Take AlGaIn2S6 (P-6m2). Which pressure gives it a mean nearest-neighbour distance of 2.459 Å, to within 0.001 Å? We'll find out by running PBE in VASP. The choices are 0, 0.5, 1 and 2 GPa. Those are the only settings we can run.

Start with 2 GPa. It comes out at 2.439 Å. Right now we are too low. Here is the physics: pressure usually brings the atoms closer together. That points to 1 GPa. The result is 2.449 Å. A linear estimate from the last two runs says about 0.00 GPa. Closest available is 0 GPa. It gives 2.461 Å. We know it's between 0 GPa and 1 GPa. Try 0.5 GPa. That gives 2.455 Å. Look at 0 GPa and 0.5 GPa. They are next to each other, and 2.459 Å lies between their results. But neither is within the tolerance. 0 GPa is closer, with 2.461 Å. If we join the two results with a straight line, we reach 2.459 Å at roughly 0.17 GPa.